Runs in VASP 6.6.1 with PBE are used to find the biaxial strain in the (11-20) plane at which the strain normal to the plane of InAg9Sn2 (P-6m2) comes to -1.56 %, to within 0.30 %. Calculations are limited to -2.4, -1.2, +1.2 and +2.4 %.

At +2.4 %, the first calculation gives -2.84 %. The value so far is too low. Since a crystal that is stretched in a plane usually gets thinner across it, the next setting is +1.2 %, on the side this points to. It gives -1.59 %. That meets the target of -1.56 % within the tolerance, so no further runs are needed.